### Determination of the biaxial strain in the (0001) plane at which KLiTa2O6 (R3) attains a specified strain normal to the plane

The aim is a strain normal to the plane of −0.94 % (tolerance 0.10 %) for KLiTa2O6 (R3), to be reached by adjusting the biaxial strain in the (0001) plane. All runs are carried out with the chgnet package at the CHGNet 0.3.0 level. Only the settings -2.4, -1.2, +1.2 and +2.4 % can be used for runs.

The first run, at +2.4 %, gives −1.81 %. A value that is too low has been obtained up to this point. Given that a crystal that is stretched in a plane usually gets thinner across it, the next run is made at +1.2 %. The result is −0.88 %.

The result agrees with the target, −0.94 %, to within the tolerance. The search is therefore stopped. The exact target, −0.94 %, corresponds to about +1.28 % when the runs are interpolated.